This section determines the biaxial strain in the (110) plane that brings the volume per atom of ZrV2H4 (I4_1/a) to 8.581 Å³, to within 0.020 Å³, using MACE-MPA-0 as implemented in MACE. Calculations are available only at the settings 0, +1.2, +2.4 and +3.6 %.

Starting at +2.4 %, the calculation produces 8.683 Å³. It is established that stretching a crystal usually gives it more volume. Since the value so far is too high, the search moved to +1.2 %, where the calculation gave 8.576 Å³. Since this value is within the tolerance of the target value, no further runs are needed.